**Finding the share of Ni replaced by Cu that gives LaNi5 (P6/mmm) a set density**

VASP 6.6.1 calculations with PBEsol guide the search. The target is a density of 8.32 g/cm³ for LaNi5 (P6/mmm), within 0.02 g/cm³. We vary the share of Ni replaced by Cu. Our data set gives results at 0, 40, 60, 80 and 100 % only.

We begin with 60 %. This gives 8.56 g/cm³.

This is above the target. We do not yet know the direction, so a second run at 0 % follows. It yields 8.75 g/cm³.

The last step goes the wrong way. We turn to 100 %, on the other side. It gives 8.31 g/cm³.

The result is within the tolerance, so no further run is needed.

The runs bracket the target. Interpolation places exactly 8.32 g/cm³ near 98.4 %.